Using PET-MAD-S 1.6 in UPET, we search for the strain along [010] under uniaxial stress that brings the mean nearest-neighbour distance of K3Na2Cl5 (Immm) to 2.9081 Å, accepting any result within 0.0005 Å. Only the settings -0.5, 0, +0.5 and +1 % are available for runs.

Our first calculation was done at +1 %. It gives 2.9188 Å. Our current value was too high. Physics helps here: stretching a crystal usually moves its atoms apart. That fixes the side of the next setting, 0 %, and the run there gave 2.9129 Å. The last two runs define a straight line that crosses the target at about −0.81 %. At −0.5 %, the closest setting we can use, the result is 2.9081 Å. This result is inside the tolerance, so the search is complete.